**Which of the point defects in crystals that contain aluminium meets a set substitution energy**

The goal is a substitution energy of 5.49 eV, within 0.20 eV, among 12 point defects in crystals that contain aluminium. Each candidate is calculated in turn, using PBEsol in Quantum ESPRESSO. The table below lists the distance to the site's neighbours for each candidate, as known from earlier calculations.

\begin{tabular}{lrrr}
\hline
candidate & crystal structure & defect & mean distance to neighbours (Å) \\
\hline
AlInS3 & R32 & Zn-doped, cell of 30 atoms & 2.5340 \\
AlGaIn2O6 & P-6m2 & Cd-doped, cell of 30 atoms & 2.2607 \\
AlBP2 & P-4m2 & Zn-doped, cell of 32 atoms & 2.2930 \\
Ti4AlInC2 & P-6m2 & B-doped, cell of 32 atoms & 2.1491 \\
ScAlO3 & R32 & Zn-doped, cell of 40 atoms & 2.0956 \\
Al4CuRh & I422 & Ni-doped, cell of 24 atoms & 2.4945 \\
AlRu2Mo & Heusler & Ta-doped, cell of 32 atoms & 2.6312 \\
Ti3Al & P6\_3/mmc & Ga-doped, cell of 24 atoms & 2.8183 \\
Al2O3 & R-3c & N-doped, cell of 40 atoms & 1.9554 \\
ScAlGa2N4 & P-42m & Cd-doped, cell of 32 atoms & 2.2038 \\
AlGa2As2P & I-4m2 & Zn-doped, cell of 30 atoms & 2.4162 \\
LaYAl2O6 & Imm2 & Sr-doped, cell of 40 atoms & 2.6927 \\
\hline
\end{tabular}

Earlier results for point defects in crystals that contain aluminium show that those with a larger distance to the site's neighbours mostly have a lower substitution energy. This guides the choice of candidates.

First up is B-doped Ti4AlInC2: 1.45 eV. The value lies below the target. Next is N-doped Al2O3, whose distance to the site's neighbours of 1.9554 Å is smaller, and it gives 5.52 eV. That matches the target of 5.49 eV, and the search among crystals stops here.